At which biaxial strain in the (11-20) plane does the volume per atom of NiAuPdSn (P3m1) reach 17.536 Å³, within 0.020 Å³? We answer this with calculations using PBEsol in VASP. For this question, the runs are limited to -2.4, -1.2, 0, +1.2 and +2.4 %. Other settings cannot be computed here.

For a start, we try +1.2 %, which gives 17.730 Å³. So far the value is too high. Here some physics helps: stretching a crystal usually gives it more volume. Following that, we try 0 % and get 17.682 Å³. With a straight line through the two latest results, we expect the target near -3.6 %. The nearest setting we have is -2.4 %, and there we get 17.492 Å³. Between -2.4 % and 0 % the value passes the target, so we run at -1.2 % next and get 17.600 Å³. Neither -2.4 % nor -1.2 % gets within the tolerance, even though the target of 17.536 Å³ lies between their results and no setting lies between them. We take -2.4 % as the closest, with 17.492 Å³. For a rough idea, a straight line between the two results meets the target at about -1.9 %.

Here are all the runs from this walkthrough, shown in the order we ran them.

| strain (%) | volume per atom (Å³) |
|---|---|
| 1.2 | 17.730 |
| 0 | 17.682 |
| -2.4 | 17.492 |
| -1.2 | 17.600 |